# Target uniaxial stress of Mo2SeS3 (P3m1): search over the strain along [1-100] under uniaxial stress

The strain along [1-100] under uniaxial stress is varied until the uniaxial stress of Mo2SeS3 (P3m1) lies within 0.20 GPa of -1.16 GPa. The uniaxial stress is obtained with PBE+D3(BJ) in VASP 6.6.1. Only the settings -1, -0.5, +0.5 and +1 % are available for calculation.

Starting at -1 %, the result is -2.12 GPa.

The last result was too low. The relevant physical fact is that more stretching needs more tensile stress. Accordingly, -0.5 % was chosen next. This run gave -1.05 GPa. The deviation from -1.16 GPa is within the tolerance. In total, the search took two runs.